To find the biaxial strain in the (10-10) plane at which LiNbO2 (P6_3/mmc) has a density of 6.03 g/cm³ (within 0.02 g/cm³), calculations were run with HISS using the unnamed code. The data set contains runs for -2, -1, 0, +1 and +2 %, and for no other settings.

The search starts at +1 %, where the result is 5.75 g/cm³.

Because stretching a crystal usually lowers its density, a value that is too low tells us which side to search next. The next setting is −1 %, with a result of 5.95 g/cm³.

Drawing a straight line through the last two results puts the target near −1.8 %. The closest setting that can be used is −2 %, and it gives 6.04 g/cm³.

Since this falls within the tolerance, the search is complete.

The table below lists all of the runs described above, in the order in which they were made.

| strain (%) | density (g/cm³) |
|---|---|
| 1 | 5.75 |
| −1 | 5.95 |
| −2 | 6.04 |